Of 11 crystals that contain phosphorus, one is sought whose mean nearest-neighbour distance is 2.4227 Å, within 0.0090 Å. Runs use MS2 in VASP, one candidate after another. Each candidate's mean atomic mass is known beforehand. The values are as follows.

\begin{tabular}{lrr}
\hline
candidate & structure & mean atomic mass (u) \\
\hline
BaRh2P2 & I4/mmm & 81.02 \\
InP & rock salt & 72.90 \\
ScAlP2 & P3m1 & 33.47 \\
In4SbP3 & P-43m & 84.25 \\
NbP & NiAs type & 61.94 \\
Al3InAsP3 & Pmm2 & 45.45 \\
Al3InP3N & Pmm2 & 37.84 \\
AlGaAsP & R3m & 50.65 \\
NbP & I4\_1md & 61.94 \\
AlInP2 & P-4m2 & 50.94 \\
Al2Ga2AsP3 & Amm2 & 45.16 \\
\hline
\end{tabular}

Earlier results suggest a rule for crystals that contain phosphorus. Those with a higher mean atomic mass mostly show a larger mean nearest-neighbour distance, and the next candidate is picked accordingly.

NbP (NiAs type) is calculated first and gives 2.5427 Å. That is too high, so next comes a crystal with a lower mean atomic mass: Al3InAsP3, at 45.45 u. It gives 2.4082 Å. That is too low, so next comes a crystal with a higher mean atomic mass: AlGaAsP, at 50.65 u. It gives 2.3844 Å. This breaks the rule of thumb, as AlGaAsP lies further from the target. Mean atomic mass is not everything, so the search carries on. Since the value is too low, AlInP2 is chosen for its higher mean atomic mass of 50.94 u. Its result is 2.4221 Å. Having found the crystal that meets the target, the search stops after four runs.